Our task concerns BeAu (P2_13). We look for the thickness of a film with (001) faces at which its mean nearest-neighbour distance is 2.3754 Å, within 0.0040 Å. The calculations use r2SCAN+D3(BJ)-ATM and run in the unnamed plane-wave code. Keep in mind that only a few settings are available. They are 4.7, 7, 9.3 and 11.6 Å.

Our starting point is 11.6 Å. There the calculation gives 2.3935 Å. The first run sat at one end of the range of settings, and its result came out too high. That leaves settings on one side only. The next run, at 7 Å, gives 2.3572 Å. Runs at 7 Å and 11.6 Å enclose the target. The next setting, 9.3 Å, sits between them. It yields 2.3775 Å. We have hit the target within the tolerance. The search is over.